## Finding the biaxial strain in the (10-10) plane that gives Ti3Al2W3C4 (P-3m1) a desired mean nearest-neighbour distance

For Ti3Al2W3C4 (P-3m1), the biaxial strain in the (10-10) plane is sought at which its mean nearest-neighbour distance comes to 2.205 Å, within 0.001 Å, by means of PBE calculations performed with the unnamed code. Calculations are available only at -2.25, -1.5, -0.75 and 0 %, so the answer can be given only in terms of these settings.

At -0.75 %, the initial run produces 2.223 Å. It is established that stretching a crystal usually moves its atoms apart. As the value found up to this point is too high, the search continued at -2.25 %, where the calculation gave 2.205 Å. The result is thus within the tolerance, which concludes the search after two runs.